The question is at which share of Ga replaced by Al the lattice parameter b of LuGa3O6 (Cm) reaches 3.10 Å, within 0.01 Å. Calculations with PBE in VASP 6.6.1 answer it. Values can be obtained at 0, 33.3, 66.7 and 100 %, but not in between.

The first run, at 33.3 %, gives 3.16 Å. This lies above the target. To find the direction, a second run is made at 100 %. The result is 3.10 Å. This is within the tolerance. The search ends here.